### Fermi velocity of HfN (rock salt) versus biaxial strain in the (001) plane: search for a target value

The Fermi velocity of HfN (rock salt) should reach 10.64 ×10⁵ m/s, within 0.03 ×10⁵ m/s. The biaxial strain in the (001) plane needed for this is found by TPSS calculations in Quantum ESPRESSO. The underlying structures come from a prior relaxation with PBEsol. Results can be obtained for -2.4, -1.2, 0, +1.2 and +2.4 %, but not for intermediate or other settings.

At 0 %, the first run yields 11.05 ×10⁵ m/s.

This is too high, and one run does not show which way to go. A second run at −1.2 % gives 11.15 ×10⁵ m/s.

That step led away from the target. Reversing to +1.2 % gives 10.83 ×10⁵ m/s.

Fitting a straight line to the last two runs puts the target near +2.6 %. At +2.4 %, the nearest available setting, the result is 10.64 ×10⁵ m/s.

At +2.4 %, with 10.64 ×10⁵ m/s, the target is met. In total, four runs were needed.